The question is at which number of layers the effective electron mass of GeS (Pnma) reaches 1.33 mₑ, within 0.04 mₑ. I answered it with rev-vdW-DF2 calculations in VASP 6.6.1. We can run the calculations at 1, 2, 3 and 4 layers and at no other setting.

I started at 4 layers, which gives 1.67 mₑ.

The first result, taken at the outermost setting, exceeded the target. The search can only move one way from there, so 2 layers followed, giving 1.31 mₑ.

That meets the target within the tolerance, and the search ends there.